Task: find which of 9 crystals of four elements has a mean nearest-neighbour distance of 1.749 Å, within 0.030 Å. The mean nearest-neighbour distance is calculated for one candidate at a time with PBEsol in GPAW 26.7.0.

Values of mean atomic mass, available for all candidates, are given in the following table.

\begin{tabular}{lrr}
\hline
candidate & structure & mean atomic mass (u) \\
\hline
AlAgHg2S4 & I-42m & 83.03 \\
CoPdPtSi3 & P4mm & 74.11 \\
AlGa3In2Sb6 & C222 & 99.70 \\
B3SbAs2N2 & P3m1 & 41.51 \\
LiLu4GaS8 & F-43m & 73.79 \\
AlCuPtRh & F-43m & 97.13 \\
CeMo2Si2C & P4/mmm & 66.70 \\
ZrMoSi3Ge & Amm2 & 57.34 \\
Ba2SrTi3O9 & Cm & 43.32 \\
\hline
\end{tabular}

For crystals of four elements, earlier results link a higher mean atomic mass to a mostly larger mean nearest-neighbour distance. The next candidate is chosen on that basis. Starting with Ba2SrTi3O9, the calculated mean nearest-neighbour distance is 2.066 Å. Above target. The next candidate, B3SbAs2N2, has a lower mean atomic mass of 41.51 u and returns 1.766 Å. That matches the target of 1.749 Å, so this crystal is the one sought. The search is complete after two runs.